The question was which of 10 crystals that contain chromium reaches a Debye temperature of 758.94 K within 20.00 K, and we answered it by calculating one candidate at a time with PET-OMat-S in UPET. Below, each candidate is shown with its known mean atomic mass.

```
candidate           mean atomic mass (u)
CrCoB2 (Amm2)                      33.14
CrMoC2 (P6_3/mmc)                  42.99
Nb2CrMoN2 (P2_1/m)                 60.30
Ti4CrWN6 (C2/m)                    42.61
TaCrP2 (Imm2)                      73.72
Ta2Nb2CrN5 (P-6m2)                 66.97
CrCdTe2 (R3m)                     104.90
Cr2W3MoN6 (R3)                     69.63
BaCrSb2 (I4/mmm)                  108.21
TiVCrN3 (P3m1)                     32.14
```

In earlier results for crystals that contain chromium, the Debye temperature was mostly lower where the mean atomic mass was higher. The search uses this as a guide. A first calculation for TaCrP2 yields a Debye temperature of 406.83 K. The value is below the target, and the next candidate therefore has a lower mean atomic mass. For TiVCrN3, with 32.14 u, the result is 750.70 K. This lies within the tolerance around the target of 758.94 K, so this crystal is the one sought, found after two runs.